Target: band gap of 2.38 eV, tolerance 0.08 eV, among 11 crystals of space group Imm2. Band gap is computed per candidate, using r2SCAN+rVV10 in VASP. The crystal structures used here had been relaxed with LDA. Candidates with their known mean atomic mass:

| candidate | mean atomic mass (u) |
|---|---|
| Hg4PbSe5 | 140.4 |
| Ga3SbAsP | 72.8 |
| B3SbAsP | 43.3 |
| Al3SbAsP | 51.4 |
| TiGe3O8 | 32.8 |
| Sc3AlInN5 | 34.7 |
| AlIn6Sb3As4 | 98.6 |
| Cd4PbSe5 | 105.2 |
| In3SbAsP | 95.4 |
| Hf4W3 | 180.8 |
| Ti3GeO8 | 28.7 |

Among crystals of space group Imm2, earlier results link a higher mean atomic mass to a smaller band gap in most cases. The search uses this to pick the next candidate.

Starting with Hg4PbSe5, the band gap comes out as 0.77 eV. This lies below the target. A crystal with a lower mean atomic mass is tried next: B3SbAsP, at 43.3 u. The result is 0.61 eV. The result for B3SbAsP moved away from the target, against the rule of thumb. Mean atomic mass is not all that counts. Result too low. Next candidate TiGe3O8, mean atomic mass 32.8 u, lower than before. Result 2.43 eV. Match found after three runs: this is the crystal that was sought.